Using PBEsol in Quantum ESPRESSO, I vary the share of Sb replaced by Bi until the lattice parameter a of Mg3Sb2 (P-3m1) is 7.995 Å to within 0.009 Å. My runs have to be done at one of 0, 25, 50, 75 and 100 %.

The first run, at 100 %, gives 8.050 Å. My starting point was already at the end of the range, and the result there was too high. That leaves only one direction to go, so the next run was 50 %, which gave 7.957 Å. The linear estimate from the last two runs is about 70 %. I used 75 %, the closest setting, and got 8.001 Å. Close enough to 7.995 Å. Search done.